Calculations with PET-OMat-S in UPET are used, one candidate at a time, to find which of 8 crystals of three elements has a mean nearest-neighbour distance of 2.313 Å to within 0.040 Å. The following table gives the known mean atomic mass of every candidate.

```
candidate         mean atomic mass (u)
HfTiO4 (P6_3)                     48.4
CaOs4Sb12 (Im-3)                 133.1
NbSiC2 (R3m)                      36.3
SnPb2Se3 (P-3m1)                 128.3
IrRuSi4 (R-3m)                    67.6
AuSnSb (P2_13)                   145.8
ZrW2N3 (P-3m1)                    83.5
Cd3PbSe4 (Pm-3m)                 107.5
```

The choice of the next candidate draws on earlier results for crystals of three elements: there, a higher mean atomic mass mostly accompanies a larger mean nearest-neighbour distance.

For HfTiO4, the first candidate, the mean nearest-neighbour distance comes out as 1.843 Å. Too low a result points to a higher mean atomic mass, and ZrW2N3, at 83.5 u, is calculated next, yielding 2.182 Å. A straight line through the last two results puts the target at a mean atomic mass of about 97.1 u. Of the candidates left, Cd3PbSe4 comes nearest at 107.5 u, and it gives 2.938 Å. After three runs, the search ends without a match. Going by the results so far and the rule that guided the search, the wanted crystal should have a mean atomic mass between 83.5 u and 107.5 u, yet none of the untried candidates falls in that range. The closest result was that of ZrW2N3, with 2.182 Å.